## Lattice parameter a of GaIn3AsP3 (Cm) as a function of share of In replaced by Al

This section determines the share of In replaced by Al at which GaIn3AsP3 (Cm) has a lattice parameter a of 13.05 Å, within 0.04 Å, using PBE in the unnamed plane-wave code. Calculations can only be run at 0, 33.3, 66.7 and 100 %.

At 33.3 %, the first run gives 13.53 Å. One run leaves the direction open, and the value is too high. The second run, at 66.7 %, gives 13.30 Å. The last step went the right way but not far enough, so the next run is at 100 %, further on. It gives 13.04 Å. This lies within the tolerance, and the search ends here.